## Tuning the density of In5As3N2 (C2) by biaxial strain in the (001) plane

At what biaxial strain in the (001) plane would the density of In5As3N2 (C2) reach 6.225 g/cm³, within 0.005 g/cm³? Calculations with PBEsol in Quantum ESPRESSO were used to find out. Only a fixed set of settings was available for the simulations: -1.5, -1, -0.5 and 0 %.

Starting at 0 %, the calculation returned 6.192 g/cm³. The value so far was too low. Since stretching a crystal usually lowers its density, the next run used −1 %, which gave 6.256 g/cm³. A linear estimate from the last two runs put the target near −0.52 %, so the run was made at −0.5 %, the closest setting available. It gave 6.224 g/cm³. With that, the target of 6.225 g/cm³ was met, and the search stopped.